We have been working through 13 point defects in crystals that contain zirconium to find one with a substitution energy of 1.32 eV, within 0.30 eV, by calculating the substitution energy of each candidate in turn with SevenNet-l3i5 in SevenNet.

Previous calculations provide the change in volume per atom for all candidates, which are summarised in the table that follows.

```
candidate   crystal structure                      defect  change in volume (%)
Zr2AlN               P6_3/mmc   P-doped, cell of 32 atoms                   2.3
ZrHfAl4C5                 R3m   N-doped, cell of 33 atoms                  -0.9
ZrHfSi2S2                P4mm  Sn-doped, cell of 24 atoms                   2.7
Sr3ZrTi2O9              P-3m1  Bi-doped, cell of 45 atoms                   3.9
Zr3SiGe2N8               Imm2  Nb-doped, cell of 28 atoms                  -1.0
ZrTiN2                   R-3m   O-doped, cell of 28 atoms                   0.3
ZrHf2CN                   R3m   P-doped, cell of 35 atoms                   2.5
ZrTiPb2O6                Pmm2   N-doped, cell of 30 atoms                   0.7
ZrHfO4                     Pc   S-doped, cell of 24 atoms                   1.4
BaSrZrTiO6              F-43m  Bi-doped, cell of 40 atoms                   3.3
Zr4HfC2N3                  Cm   P-doped, cell of 30 atoms                   2.4
ZrTi2H3                  Ama2   V-doped, cell of 24 atoms                  -3.2
ZrHfTi2O8                Pmm2   P-doped, cell of 24 atoms                  13.8
```

Since earlier work on point defects in crystals that contain zirconium found that a larger change in volume per atom usually accompanies a higher substitution energy, the candidates were chosen with this in mind.

Our starting point was Bi-doped BaSrZrTiO6, for which the calculation gave 7.30 eV.

This is too high, so we turned next to a crystal with a smaller change in volume per atom, namely V-doped ZrTi2H3, whose change in volume per atom is -3.2 %. It gave 0.86 eV.

Following a straight line through the previous two results, we looked for a change in volume per atom near -2.7 %. The best match left was Nb-doped Zr3SiGe2N8, with -1.0 %, and it gave 1.22 eV.

The search therefore stopped with this crystal as the one being looked for.